Which of 10 films with (001) faces has a surface energy of 0.8 J/m², within 0.1 J/m²? Each candidate is calculated in turn. The calculations use optB88-vdW in CP2K.

Earlier calculations supply the mean nearest-neighbour distance. The table gives it for every candidate.

| candidate | crystal structure | film | mean nearest-neighbour distance (Å) |
|---|---|---|---|
| RuO2(001) | rutile | 4.6 Å | 1.8854 |
| TaC(001) | rock salt | 9.0 Å | 2.1374 |
| ZnWO4(001) | P2/c | 9.9 Å | 1.8382 |
| HfO2(001) | P2_1/c | 7.8 Å | 1.9836 |
| ZrTiO4(001) | P2_12_12 | 11.4 Å | 1.9584 |
| PbSe(001) | rock salt | 12.4 Å | 2.9213 |
| TlBr(001) | rock salt | 6.8 Å | 3.1482 |
| CsI3(001) | Pnma | 10.1 Å | 3.1993 |
| PdSi(001) | Pnma | 9.1 Å | 2.4447 |
| TiGe2(001) | Fddd | 10.9 Å | 2.6224 |

Earlier results cover films with (001) faces. In them, a lower surface energy usually accompanies a larger mean nearest-neighbour distance. That trend guides which candidate comes next. First candidate: TlBr(001). The calculation gives 0.2 J/m². Too low. The next pick is PbSe(001), whose mean nearest-neighbour distance is smaller, at 2.9213 Å. The result is 0.3 J/m². This lies below the target. The search moves to a smaller mean nearest-neighbour distance. The candidate is PdSi(001) (2.4447 Å), and it gives 1.7 J/m². Linear estimate: the target lies at a mean nearest-neighbour distance of about 2.7511 Å. Among those left, TiGe2(001) is closest, with 2.6224 Å. It gives 1.6 J/m². After four runs, the search stops. The wanted crystal should have a mean nearest-neighbour distance from 2.6224 Å to 2.9213 Å. That follows from the results and the rule used so far. No candidate left to try lies in this interval. The closest result is that of PbSe(001), with 0.3 J/m².